Target: a volume per atom of 12.71 Å³, with a tolerance of 0.70 Å³. Candidates: 15 crystals of four elements. Each is calculated in turn with PBEsol in Quantum ESPRESSO 7.5. The table below gives the known mean atomic mass of every candidate.

| candidate | mean atomic mass (u) |
|---|---|
| Mg5HgTe3S3 (P3m1) | 66.8 |
| CoCuAgSn (F-43m) | 87.3 |
| KLaTi2O6 (P4/mmm) | 37.0 |
| LiHf2SbO6 (I-42m) | 58.2 |
| Tl2HgBiF6 (Fm-3m) | 93.2 |
| BaTiTe2H2 (Pmm2) | 73.7 |
| K2AgSbI6 (Fm-3m) | 106.9 |
| Nb2VCN2 (P-6m2) | 46.1 |
| Al2CuAgSe4 (I-4) | 67.7 |
| Ba2NiWO6 (Fm-3m) | 61.3 |
| Al4GaBN6 (P3m1) | 22.7 |
| Ta2NbRuN4 (Pmm2) | 76.5 |
| Cd3HgSeS3 (P3m1) | 89.1 |
| Al3CoNiCu (P3m1) | 43.7 |
| LiGaW2O8 (P2/c) | 47.7 |

For crystals of four elements, earlier results show that the volume per atom is mostly larger where the mean atomic mass is higher. We let this guide the search.

The calculation for LiGaW2O8, our first candidate, gives a volume per atom of 10.73 Å³. The result is below the target, which points to a crystal with a higher mean atomic mass. For LiHf2SbO6, with a mean atomic mass of 58.2 u, the value obtained is 12.73 Å³. The value is within the tolerance, so the search ends with this crystal after two runs.